At which pressure does the density of AlNiRu2 (Heusler) reach 9.71 g/cm³, within 0.01 g/cm³? Calculations with PBEsol in VASP 6.6.1 can answer this. Runs were possible at a fixed set of settings only. These were 0, 2, 4, 6 and 8 GPa.

A first calculation at 0 GPa gives 9.49 g/cm³.

The search tries 4 GPa next and gets 9.64 g/cm³. The reason for this choice is simple. The value was too low, and pressure raises the density.

Fitting a straight line to the last two runs gives about 5.9 GPa. So the next run is at 6 GPa. It gives 9.71 g/cm³.

The target is reached, and the search ends after three runs.